Progress report: share of Pt replaced by Au and the lattice parameter a of Pt (fcc)

I am looking for the share of Pt replaced by Au at which the lattice parameter a of Pt (fcc) comes to 4.009 Å (within 0.009 Å), using EAM in LAMMPS 22 Jul 2025. Runs are possible only at 0, 25, 75 and 100 %, so the answer has to come from these settings.

My first calculation was at 75 %. The result is 4.101 Å. This is too high. One run does not tell me which direction to go, so I made a second run at 100 %, which gives 4.153 Å.

The linear estimate from the last two runs is about 31 %. At 25 %, the nearest setting I can use, the result is 4.012 Å. Since this is within the tolerance, no further runs were needed.